This search identifies, among 8 crystals of space group R3, a crystal whose formation energy equals -2.46 eV/atom within 0.03 eV/atom, calculating one candidate at a time (RPA@r2SCAN, VASP). Before these calculations, each structure was relaxed with r2SCAN. Each candidate's mean atomic mass is available beforehand:

| candidate | mean atomic mass (u) |
|---|---|
| InCuSi2O6 | 33.05 |
| YAl3O6 | 26.58 |
| InCuSn2O6 | 51.18 |
| MgTiZnSnO6 | 35.23 |
| TaNbH2O6 | 37.19 |
| AlGa3O6 | 33.21 |
| Mg2TiSnO6 | 31.12 |
| Li2TaNbO6 | 38.37 |

For crystals of space group R3, earlier results link a higher mean atomic mass mostly to a higher formation energy. This guides the selection.

1. The first candidate, Mg2TiSnO6, gives -2.76 eV/atom.
2. The value is too low. MgTiZnSnO6, with a higher mean atomic mass (35.23 u), gives -2.48 eV/atom.

This is the crystal sought, found after two runs.